Searching point defects in crystals that contain hydrogen for a target defect formation energy

Question: which of 11 point defects in crystals that contain hydrogen reaches a defect formation energy of 0.9 eV, within 0.2 eV? Candidates are taken one by one and calculated with PBE in GPAW. The table below collects the maximum shift of a host atom for every candidate, as found in earlier calculations.

```
candidate,crystal structure,defect,max. shift of a host atom (Å)
BaSrH4,P4/mmm,"Sr-on-Ba antisite, cell of 24 atoms",0.087
Ti4H5,P-42m,"H vacancy (site 1 of 3), cell of 35 atoms",0.084
RbKH2,R-3m,"K-on-Rb antisite, cell of 28 atoms",0.074
LiH,rock salt,"Li vacancy, cell of 53 atoms",0.126
CsH,CsCl type,"H vacancy, cell of 31 atoms",0.059
Ba3CaH8,Pm-3m,"Ba vacancy, cell of 47 atoms",0.415
AlH3,Fd-3m,"H vacancy, cell of 63 atoms",0.095
LiMgH3,R3c,"Li-on-Mg antisite, cell of 70 atoms",0.121
K2PtH6,Fm-3m,"K vacancy, cell of 35 atoms",0.120
NbH2,fluorite,"H vacancy, cell of 23 atoms",0.025
CaGaGeH,P3m1,"H vacancy, cell of 35 atoms",0.201
```

Among point defects in crystals that contain hydrogen, a larger maximum shift of a host atom has mostly gone with a higher defect formation energy in earlier results. The search uses this to pick candidates.

We start with the K vacancy in K2PtH6. Its defect formation energy comes out as 4.5 eV.

The result is too high. We move to a crystal with a smaller maximum shift of a host atom, the H vacancy in NbH2 (0.025 Å), which gives 0.0 eV.

A straight line through the last two results puts the target at a maximum shift of a host atom of about 0.044 Å. Of the crystals left, the H vacancy in CsH comes nearest, at 0.059 Å, and gives 0.8 eV.

Since this lies within the tolerance, the search ends with this crystal.